Finding the strain along [100] under uniaxial stress that gives TiNbVN3 (Imm2) the wanted mean nearest-neighbour distance

The task is to find the strain along [100] under uniaxial stress that brings the mean nearest-neighbour distance of TiNbVN3 (Imm2) to 2.116 Å, within 0.001 Å, using PBE in VASP 6.6.1. The runs available to us cover -1.5, 0, +1.5 and +3 %, and nothing in between.

Starting with 0 %, the result is 2.101 Å.

Here is the reasoning. The value is too low, and stretching a crystal usually moves its atoms apart. Following that, we pick +3 % and get 2.116 Å. Close enough to 2.116 Å, and the search ends after two runs.